Searching among films that contain selenium for a target electron affinity

The question in this section is which of 13 films that contain selenium has an electron affinity of 2.2 eV, to within 0.1 eV. The electron affinity was calculated one candidate at a time with MS2 in VASP. The geometries come from an earlier relaxation with r2SCAN. The band gap of each candidate is already known from earlier calculations and is listed in the table below.

| candidate | crystal structure | film | band gap (eV) |
|---|---|---|---|
| MgCdSeS(11-20) | P3m1 | 12.5 Å | 2.3 |
| Tl3AsSe2S(010) | Cm | 14.4 Å | 1.2 |
| MgPbSeS(11-20) | P-6m2 | 9.9 Å | 1.2 |
| Zn2CdSeS2(100) | I-4m2 | 9.9 Å | 2.1 |
| CdPbTeSe(11-20) | R3m | 8.5 Å | 1.2 |
| MnSeO3(100) | Pnma | 12.0 Å | 1.7 |
| CaSe(110) | rock salt | 10.4 Å | 2.1 |
| Pb2SeS(11-20) | R-3m | 4.3 Å | 1.8 |
| Na2Se(110) | antifluorite | 9.7 Å | 2.5 |
| CdSe(110) | zinc blende | 8.8 Å | 1.7 |
| CdHgSeS(11-20) | R3m | 8.5 Å | 1.3 |
| Cd2SeS(11-20) | P3m1 | 8.4 Å | 2.0 |
| InAgSe2(110) | I-42d | 13.1 Å | 1.1 |

For films that contain selenium, earlier results suggest that a larger band gap usually goes with a smaller electron affinity. This trend helped to decide which candidate to try next. The calculation for CdPbTeSe(11-20), the first candidate, gives 3.8 eV. As this is too high, a crystal with a larger band gap was needed, and Zn2CdSeS2(100), at 2.1 eV, gives 3.9 eV. The result for Zn2CdSeS2(100) moved away from the target, against the rule of thumb, so the band gap is clearly not all that matters. The search continues below. Since the result is too high, I moved to Na2Se(110), whose band gap is larger at 2.5 eV, and this gives 2.2 eV. This is close enough to 2.2 eV to meet the tolerance, so this crystal is the one that was wanted.